At which pressure does the minimum direct gap of ZnSO4 (F-43m) reach 6.643 eV, within 0.030 eV? Calculations with HSE06@PBE in GPAW answer this. Structure relaxation was done separately, with PBEsol. Calculations can be done for 0, 1.5, 3, 4.5 and 6 GPa and for no other setting.

We start at 0 GPa. The result is 6.468 eV.

The first run sat at the edge of the available settings. Its value came out too low. All remaining candidates lie on one side, and 1.5 GPa is next. It yields 6.631 eV. This is close enough to the target of 6.643 eV. The search is complete.